# Thickness of a film with (10-10) faces and the electron affinity of AlInCu2O4 (P-3m1)

Target: an electron affinity of 4.515 eV within 0.003 eV for AlInCu2O4 (P-3m1). Variable: thickness of a film with (10-10) faces. Calculations: PBEsol, VASP 6.6.1. Only the settings 5.3, 8, 10.6 and 13.3 Å are available for calculation.

Run 1 (13.3 Å): 4.523 eV. Since the first run already sat at an end of the range and came out too high, every remaining candidate lies on one side of it. Next: 8 Å. Result: 4.479 eV. Between 8 Å and 13.3 Å the result crosses the target. Run at 10.6 Å: 4.516 eV. This is close enough to the target, and the search ends here after three runs.